Calculations with PET-OMAD-S in UPET 0.3.1 are used to find the strain along [0001] under uniaxial stress at which the uniaxial stress of LuZn3As2P (P-6m2) matches −1.1 GPa, with a tolerance of 0.2 GPa. Runs were possible at -1, -0.5, +0.5 and +1 % only, and the discussion below is confined to these settings.

A first run is made at −1 %, yielding −1.6 GPa.

At −0.5 %, the calculation gives −0.8 GPa. This setting was selected because the preceding value was too low and because more stretching needs more tensile stress.

The results for the adjacent settings −1 % and −0.5 % bracket the target of −1.1 GPa, and no setting lies between them. Since neither result is within the tolerance, the search concludes without success. The best available setting is −0.5 %, which gives −0.8 GPa, while linear interpolation places the target at about −0.69 %.